This section shows how the share of Ge replaced by Ga needed for a lattice parameter c of 9.06 Å in Si7Ge4C (Cm) can be found by calculation. We accept a deviation of 0.01 Å and use PBEsol in the unnamed plane-wave code. Only the settings 0, 8.33, 12.5 and 25 % are available for the calculations.

We begin at 0 % and obtain 9.01 Å.
With the first run at an end of the range and its result too low, the remaining candidates lie on one side. 8.33 % is run next and gives 9.04 Å.
A straight line through the last two results reaches the target at about 13.9 %. The nearest available setting is 12.5 %, which gives 9.06 Å.
The result meets the target of 9.06 Å within the tolerance, and no further runs are needed.